Let us find, among 11 crystals of three elements, one whose longitudinal speed of sound is 4.385 km/s within 0.100 km/s. We calculate the candidates one by one with r2SCAN+rVV10 in the unnamed plane-wave code.

We start from the mean nearest-neighbour distance of the candidates, which earlier calculations provide:

```json
[
  {"candidate": "AlInO3", "structure": "cubic perovskite", "mean nearest-neighbour distance (Å)": 1.9799},
  {"candidate": "Y2Si2O7", "structure": "P2_1/m", "mean nearest-neighbour distance (Å)": 1.7234},
  {"candidate": "MgTiO3", "structure": "R3c", "mean nearest-neighbour distance (Å)": 1.8872},
  {"candidate": "In3As2P", "structure": "Imm2", "mean nearest-neighbour distance (Å)": 2.5786},
  {"candidate": "Ca2PbO4", "structure": "Pbam", "mean nearest-neighbour distance (Å)": 2.2150},
  {"candidate": "SnPb3Te4", "structure": "Pm-3m", "mean nearest-neighbour distance (Å)": 3.2271},
  {"candidate": "In4As3P", "structure": "Amm2", "mean nearest-neighbour distance (Å)": 2.5936},
  {"candidate": "GaInAs2", "structure": "R3m", "mean nearest-neighbour distance (Å)": 2.4925},
  {"candidate": "BaSr3Si8", "structure": "R32", "mean nearest-neighbour distance (Å)": 2.6827},
  {"candidate": "GaInAs2", "structure": "Amm2", "mean nearest-neighbour distance (Å)": 2.4990},
  {"candidate": "PbSb2O6", "structure": "R3", "mean nearest-neighbour distance (Å)": 2.0390}
]
```

For crystals of three elements, earlier results show the mean nearest-neighbour distance and the longitudinal speed of sound mostly moving in opposite directions, so a larger mean nearest-neighbour distance suggests a lower longitudinal speed of sound. That guides our choice.

The first candidate is Y2Si2O7. Its longitudinal speed of sound comes out as 7.022 km/s. Since the result exceeds the target, the next candidate has a larger mean nearest-neighbour distance. This is GaInAs2 (R3m) (2.4925 Å), which gives 4.532 km/s. Drawing a straight line through the last two points, we expect the target near a mean nearest-neighbour distance of 2.5379 Å. The closest candidate left is GaInAs2 (Amm2), at 2.4990 Å. Its result is 4.557 km/s. The value for GaInAs2 (Amm2) went the wrong way. This shows that the mean nearest-neighbour distance is only a rough guide. Since the result exceeds the target, the next candidate has a larger mean nearest-neighbour distance. This is In3As2P (2.5786 Å), which gives 4.412 km/s. That matches the target of 4.385 km/s, so the search ends with this crystal.